### Finding the pressure that gives Se (P3_221) a chosen volume per atom

Calculations with PBE+D3(BJ) in Quantum ESPRESSO are used to find out at which pressure the volume per atom of Se (P3_221) equals 23.772 Å³, within 0.300 Å³. Only the following settings are available for runs: 0, 2, 4 and 6 GPa.

Starting at 0 GPa, we find 24.387 Å³. Because pressure lowers the volume per atom, a result that is too high points toward 4 GPa. Running at 4 GPa, we obtain 21.822 Å³.

The results at 0 GPa and 4 GPa bracket the target. A run at 2 GPa, between the two, yields 22.816 Å³. Between 0 GPa and 2 GPa, which are adjacent settings, the result crosses the target of 23.772 Å³. Neither of them is within the tolerance, however. Of the two, 0 GPa comes closest with 24.387 Å³. Drawing a straight line between the two results, we would expect the target at about 0.8 GPa.

The table below lists every run described above, in the order in which it was carried out.

| pressure (GPa) | volume per atom (Å³) |
|---|---|
| 0 | 24.387 |
| 4 | 21.822 |
| 2 | 22.816 |